### Finding the pressure that gives ZrHfO4 (Pc) a target band gap

Calculations with PBEsol, done in FLEUR MaX-R8.1, are used to find the pressure at which the band gap of ZrHfO4 (Pc) comes to 3.750 eV, within a tolerance of 0.030 eV. All geometries had been relaxed with r2SCAN prior to the calculations reported here. For reference, the available settings are 0, 4, 8, 12 and 16 GPa, and no others.

The search starts at 4 GPa, with a result of 3.853 eV. The value is above the target, and a single run cannot tell the direction, so we try 12 GPa next. The result is 4.297 eV. Since the change went away from the target, the next setting is 0 GPa, in the other direction. It yields 3.759 eV. The result meets the target within the tolerance, which ends the search after three runs.